Among 10 crystals that contain zinc, we looked for one with an effective electron mass of 0.10 mₑ, within 0.01 mₑ. The effective electron mass was calculated with r2SCAN+D3(BJ) in the unnamed plane-wave code, candidate by candidate. We started from earlier results. The table gives the band gap for each candidate.

| candidate | band gap (eV) |
|---|---|
| MgZnCdO3 (Cm) | 1.088 |
| ZnCd3Te2Se2 (Cmm2) | 1.032 |
| SrZnSO (Cmcm) | 2.942 |
| Zn6Se5S (R3) | 2.089 |
| BaSrZn2S2O2 (Amm2) | 2.775 |
| Zn2AlCuS4 (I-42m) | 2.292 |
| Zn3CdSe2S2 (R3m) | 1.850 |
| ZnCd3TeSe3 (R3m) | 1.086 |
| Mg2ZnCdSe4 (Pm) | 2.203 |
| Zn3Hg3TeSe3S2 (P31m) | 0.433 |

We relied on a trend seen in crystals that contain zinc. Where the band gap was larger, the effective electron mass was mostly larger too. The next candidate was picked on that basis. The first candidate was Zn6Se5S. Its effective electron mass came out as 0.14 mₑ. That was too high. So a crystal with a smaller band gap came next: Zn3CdSe2S2, with 1.850 eV. It gave 0.15 mₑ. This time the rule of thumb failed. Zn3CdSe2S2 was further from the target. So band gap was not all that counted, and we continued. To bring the value down, I chose MgZnCdO3, whose band gap is smaller at 1.088 eV. Its result was 0.22 mₑ. Against the rule of thumb, MgZnCdO3 took us further from the target. Clearly band gap was not the only factor. The search continued. To bring the result down, Zn3Hg3TeSe3S2 was tried, having a smaller band gap of 0.433 eV. It gives 0.06 mₑ. The value fell short, so we moved to a larger band gap. ZnCd3Te2Se2, at 1.032 eV, gave 0.10 mₑ. That result lay within the tolerance. This was the crystal looked for, found after five runs.